## Finding the biaxial strain in the (001) plane that gives In2SeS (Pm) its wanted band gap

For In2SeS (Pm), we search for the biaxial strain in the (001) plane that yields a band gap of 1.38 eV within 0.04 eV, running HSE06@PBE calculations in GPAW 26.7.0. We take the geometries from an earlier relaxation with PBE+D3(BJ). Only the settings -2.4, -1.2, 0 and +1.2 % enter the calculations, so the answer must come from among them.

A first run at 0 % returns 1.15 eV. The first value is too low, but the way up is not yet clear. A run at -2.4 % gives 1.62 eV. A linear estimate places the target at about -1.2 %. Taking the nearest available setting, -1.2 %, we obtain 1.39 eV. This is within the tolerance of the target value, so the search ends.